### Setting the density of ZrTiS4 (P-3m1) through the choice of biaxial strain in the (0001) plane

We want the biaxial strain in the (0001) plane at which ZrTiS4 (P-3m1) has a density of 3.712 g/cm³, to within 0.010 g/cm³. The runs use CHGNet 0.3.0+D3(BJ) in the chgnet package. The available settings are -2.4, -1.2, 0, +1.2 and +2.4 %. There are no runs at any other setting.

The first calculation, at 0 %, yields 3.613 g/cm³.

The value so far is too low. Since stretching a crystal usually lowers its density, the next setting to try is −2.4 %, on the side that this points to. It gives 3.714 g/cm³.

Inside the tolerance. The search finishes after two runs.